### Finding the biaxial strain in the (010) plane at which TaNbIn2O8 (P2) reaches the wanted minimum direct gap

We look for the biaxial strain in the (010) plane at which TaNbIn2O8 (P2) has a minimum direct gap of 5.26 eV, within 0.01 eV. All runs use N12-SX in VASP. The structures used here had been relaxed with r2SCAN. Runs are possible only at -1.5, -0.75, 0, +0.75 and +1.5 %.

The first result, at 0 %, is 5.31 eV. The value is too high, but a single run cannot tell which way to move. At −0.75 % we get 5.35 eV. The last two runs, joined by a straight line, point to about +0.94 %. The nearest setting available is +0.75 %, which gives 5.26 eV. This is close enough to the target, and the search ends after three runs.